The task is to bring the strain normal to the plane of VC (WC type) to 0.863 %, within 0.080 %, by changing the biaxial strain in the (0001) plane. Each run is an r2SCAN calculation in VASP. The choice is limited to -2, -1, +1 and +2 %. A run at a setting in between is not possible.

Our first calculation is at +2 %. It yields -0.750 %. From physics we know that a crystal that is stretched in a plane usually gets thinner across it. The current value is too low, so we move to +1 %. The result is -0.373 %. By a straight line through the last two runs, the target lies near -2.3 %. The nearest setting is -2 %. It yields 0.817 %. That is within the tolerance, so the search stops here.